## Strain along [010] under uniaxial stress needed for a given transverse strain in Cd3HgTe4 (Pm)

Search over strain along [010] under uniaxial stress for Cd3HgTe4 (Pm). Target transverse strain: 0.51 % ± 0.10 %. Method PBE, program GPAW 26.7.0. The available settings are -3, -1.5, +1.5 and +3 %, and no others can be run.

Run 1: +3 %, result -1.00 %.

As a crystal that is stretched in one direction usually shrinks across it, a value that is too low calls for a step toward +1.5 %. That run gives -0.49 %.

Drawing a line through the last two results gives about -1.4 %. At -1.5 % the result is 0.48 %.

The target is met within tolerance after three runs. No further runs.